For TaNbN2 (P-6m2), the biaxial strain in the (0001) plane giving a density of 11.50 g/cm³, to within 0.03 g/cm³, was sought through a series of calculations with PBE in Quantum ESPRESSO. Calculations could be carried out only at -2, -1, 0, +1 and +2 %.

A first calculation at 0 % yielded 11.68 g/cm³.

+2 % was tried next and gave 11.35 g/cm³. It had been chosen because the value was too high and because stretching a crystal usually lowers its density.

A linear estimate from the last two runs gave about +1.1 %, and the calculation was therefore made at +1 %, the nearest setting, yielding 11.51 g/cm³.

This met the tolerance, and the search stopped after three runs.